# Search over biaxial strain in the (001) plane for a target strain normal to the plane of Al2NiRu (P4/mmm)

Runs with PBE in SIESTA were carried out on Al2NiRu (P4/mmm) to find the biaxial strain in the (001) plane that gives a strain normal to the plane of 2.051 %, within 0.300 %. For this question, results can be obtained at -3, -1.5, +1.5 and +3 % only.

A first run was made at +1.5 %, giving -1.040 %.

With the value so far being too low, the search is moved towards -3 %, because a crystal that is stretched in a plane usually gets thinner across it. This run gives 2.675 %.

The target lies between the results at -3 % and +1.5 %, so -1.5 % was tried next. It gave 1.175 %.

With -3 %, the closest result of 2.675 % is obtained, but it is not within the tolerance. The target of 2.051 % is enclosed by the results for the neighbouring settings -3 % and -1.5 %. If a straight line is drawn between these two results, the target is reached at about -2.4 %.